### Selecting from films that contain gallium by band gap

Among 15 films that contain gallium, we seek one whose band gap is 1.026 eV, to within 0.050 eV. Runs in VASP with PBEsol give the band gap candidate by candidate.

The table lists the mean nearest-neighbour distance of every candidate, taken from earlier calculations.

| candidate | crystal structure | film | mean nearest-neighbour distance (Å) |
|---|---|---|---|
| AlGaInAs3(010) | Imm2 | 4.1 Å | 2.4381 |
| AlGaInP3(11-20) | P3m1 | 5.9 Å | 2.3694 |
| Al2GaInP4(010) | Cm | 3.9 Å | 2.3185 |
| Sc2GaN3(110) | I4/mmm | 8.8 Å | 2.1271 |
| SrGaCu2(11-20) | R-3m | 8.5 Å | 2.5690 |
| Al3Ga2As3P2(010) | Cm | 5.9 Å | 2.3766 |
| Li2GaPTe(110) | P4/mmm | 10.1 Å | 2.5120 |
| GaAgO2(11-20) | P3m1 | 4.7 Å | 1.9167 |
| GaP(001) | rock salt | 5.1 Å | 2.4377 |
| MnGaCo2(110) | Heusler | 8.0 Å | 2.3925 |
| GaSb(10-10) | wurtzite | 7.5 Å | 2.6125 |
| Al3Ga2Sb4As(11-20) | R3m | 4.3 Å | 2.5547 |
| AlGaCu2O4(001) | Pnnm | 5.8 Å | 1.8287 |
| Sr5Al3Ga5Cd2(11-20) | – | 11 Å, Cd at the surface | 2.8209 |
| Al2GaP3(11-20) | P3m1 | 9.7 Å | 2.3399 |

For films that contain gallium, earlier results link a larger mean nearest-neighbour distance to a smaller band gap in most cases. The search uses this to pick candidates.

The search begins with GaAgO2(11-20), whose band gap is 1.126 eV. Since the value is too high, we choose Sc2GaN3(110), whose mean nearest-neighbour distance is larger at 2.1271 Å. Its result is 1.043 eV. This crystal meets the target of 1.026 eV. The search ends after two runs.